This search runs through 12 crystals that contain oxygen, one calculation at a time, until one has a band gap of 2.422 eV, within 0.200 eV. All calculations use evGW0@r2SCAN in VASP. The atomic positions and cell shapes come from an earlier relaxation with r2SCAN, a different method from the one used for the values themselves. The following table shows the mean atomic mass of each candidate, a property available before the search begins.

\begin{tabular}{lr}
\hline
candidate & mean atomic mass (u) \\
\hline
CaTiO3 (R3c) & 27 \\
Al2O3 (C2/m) & 20 \\
BaZrAl2O6 (P4/mmm) & 38 \\
TeSO6 (R-3) & 32 \\
ZrHf2TiO8 (C2/m) & 52 \\
LaAl2BiO6 (P-3m1) & 50 \\
TiGeO4 (F-43m) & 31 \\
ZrHf2GeO8 (C2/m) & 54 \\
TiRuO3 (R3c) & 39 \\
Al2CuAgO4 (P-6m2) & 36 \\
LiScO2 (I4\_1/amd) & 21 \\
SiO2 (C222\_1) & 20 \\
\hline
\end{tabular}

Previous results for crystals that contain oxygen point to a pattern. Those with a higher mean atomic mass tend to have a smaller band gap, and this pattern steers the search.

The first candidate is TiRuO3, whose band gap comes out at 1.131 eV. The result is below the target. Turning to a crystal with a lower mean atomic mass, we pick TeSO6 (32 u) and get 3.502 eV. A straight line through the last two results puts the target at a mean atomic mass of about 35 u. Of the candidates left, Al2CuAgO4 comes nearest (36 u), and it gives 2.294 eV. This result is within the tolerance, and so this crystal is the answer to the search.